### How we picked a crystal by its band gap from crystals of three elements

The question was which of 12 crystals of three elements had a band gap of 1.736 eV, within 0.200 eV. We calculated the band gap one candidate at a time, with HSE06@PBE in GPAW 26.7.0. The geometries came from an earlier relaxation with PBEsol.

What we knew going in was the mean atomic mass of each candidate, shown below.

```
candidate  structure  mean atomic mass (u)
CaSO4          F-43m                 22.69
Cd4HgTe5         I-4                128.82
ZnCdSe2       P6_3mc                 83.93
KSe3Cl           R3m                 62.29
Hf3Si3N8        Imm2                 52.27
Y2Hf2O7        Fd-3m                 58.80
BaCa2F6        P-3m1                 36.83
CsNa3Se6          Cm                 67.57
GaAlN2          Ima2                 31.18
Mg3CdO4         Amm2                 31.17
ZrCO4       I4_1/amd                 27.87
ZrSiO4          C2/m                 30.55
```

Among crystals of three elements, earlier results showed a higher mean atomic mass mostly going with a smaller band gap, and that guided which candidate we picked.

Our first calculation was for Mg3CdO4 and gave a band gap of 3.229 eV.

To bring the value down, the next pick had a higher mean atomic mass. It was Y2Hf2O7, whose mean atomic mass was 58.80 u, and the result was 4.934 eV.

For Y2Hf2O7 the value went the wrong way, which showed that mean atomic mass did not tell the whole story. The search continued. With the result above the target, we chose ZnCdSe2, which had a higher mean atomic mass at 83.93 u, and got 1.613 eV.

So ZnCdSe2 met the target, at 1.613 eV.